Identifying a crystal with a specified band gap among crystals that contain germanium

The aim of this search is to find which of 16 crystals that contain germanium has a band gap of 1.384 eV, within 0.200 eV. The band gap is calculated for one candidate at a time with GLLB-SC in GPAW. Before the present calculations, HSE06 had been used to relax the crystal structures. The search can draw on the mean atomic mass, which is known for each candidate and listed below.

```
candidate,structure,mean atomic mass (u)
CdGeP2,I-42d,62
MgGeAs2,I-42d,62
Zn3SiGe2P6,C2,46
GeTe,R3m,100
SiGe,P3m1,50
SiGeO4,P2_1,27
ZnGeP2,P-4m2,50
MgGeSb2,I-42d,85
Ge3Sn3N8,Imm2,49
SiGe,P-6m2,50
Be2GeSnAs4,I-4,64
Si3Ge3N8,C2,30
In2Ge2O7,C2/m,44
GeC,zinc blende,42
ZnGeP2,I-42d,50
Si2GeSn3N8,Cm,43
```

For crystals that contain germanium, a higher mean atomic mass has mostly been accompanied by a smaller band gap in earlier results. This relation is used to direct the search. The search started from MgGeSb2, for which the calculated band gap is 0.904 eV. The result lies below the target. Accordingly, Be2GeSnAs4 was selected, whose mean atomic mass of 64 u is lower. Its calculation yielded 1.178 eV. A linear estimate from the last two results suggests a mean atomic mass of roughly 48 u. The closest remaining candidate is Ge3Sn3N8, with 49 u, whose calculation yielded 1.509 eV. This crystal meets the requirement, and the search is accordingly closed.